This search runs through 14 crystals that contain germanium, one calculation at a time, until one has a band gap of 3.710 eV, within 0.100 eV. All calculations use PBE+D3(BJ) in SIESTA. These calculations start from structures that had already been relaxed, using PBEsol rather than the method applied here.

To guide the choice, the table below gives the mean atomic mass of each candidate, which is known in advance.

```
candidate  structure  mean atomic mass (u)
Si3Ge3N8          C2                  29.6
GeSnO4          Cmmm                  42.6
Ge2N2O        Cmc2_1                  37.9
SiGe3O8         C2/m                  31.2
GeO2        P4_12_12                  34.9
Ge2SiN4         Imma                  32.8
SiGe2SnO8       P2/m                  35.0
Si5GeN8           Pm                  23.2
Ge3N4          Fd-3m                  39.1
Na4GeO4          P-1                  25.4
GeO2          rutile                  34.9
SiGeN2O           Cc                  28.9
Si3Ge3N8        R-3m                  29.6
Si3GeO8         Immm                  23.7
```

The choice of candidates is guided by what earlier results show for crystals that contain germanium: a higher mean atomic mass usually comes with a smaller band gap. We start with GeO2 (P4_12_12). Its band gap is 3.379 eV. Too low, so we move to a lower mean atomic mass. The choice is SiGe3O8, whose mean atomic mass is 31.2 u, and its result is 2.048 eV. The result for SiGe3O8 moved away from the target, against the rule of thumb, so the mean atomic mass is not all that counts. The search goes on. Since the value falls short, the search moves to Si3GeO8, whose mean atomic mass of 23.7 u is lower. It gives 3.673 eV. This is close enough to the target of 3.710 eV, so this crystal is the one the search was looking for, found after three runs.